Calculations with PBEsol in GPAW are used to find the pressure at which ZnSnTe2 (R-3m) has a mean nearest-neighbour distance of 2.890 Å. A deviation of up to 0.003 Å is accepted. Runs can only be done at 0, 1, 2, 3 and 4 GPa.

The search starts at 0 GPa. The result is 2.922 Å. So far the result is too high. It is known that pressure usually brings the atoms closer together. This points to 2 GPa as the next setting, which gives 2.889 Å. That lies within the tolerance around the target of 2.890 Å. The search stops here.